**Crystals of three elements with a specified mean nearest-neighbour distance**

The task is to find, among 11 crystals of three elements, one with a mean nearest-neighbour distance within 0.050 Å of 2.640 Å. Each candidate requires a separate PBE calculation in GPAW. The mean atomic mass of each candidate is already known and is listed below.

| candidate | mean atomic mass (u) |
|---|---|
| HgCdTe2 (P-6m2) | 142.05 |
| GaIn2As3 (Imm2) | 87.35 |
| Li18Ga5Si3 (P3m1) | 21.45 |
| LaMg2Ag (Heusler) | 73.85 |
| TiCr3N4 (Pm-3m) | 32.49 |
| WMoO6 (P4/mmm) | 46.97 |
| TaVSe4 (Cmmm) | 91.30 |
| Pb3TeSe2 (C2/m) | 151.19 |
| TaSbO5 (Pm) | 54.67 |
| In7Au4Bi (Amm2) | 150.05 |
| ZrTaGe2 (R-3m) | 104.36 |

Rule from earlier results, limited to crystals of three elements: a higher mean atomic mass mostly goes with a larger mean nearest-neighbour distance. This rule guides the choice. Calculation begins with TaVSe4, which gives 2.516 Å. The result falls short of the target. The next candidate has a higher mean atomic mass: ZrTaGe2 (104.36 u), giving 2.661 Å. This crystal is the one sought, and the search ends after two runs.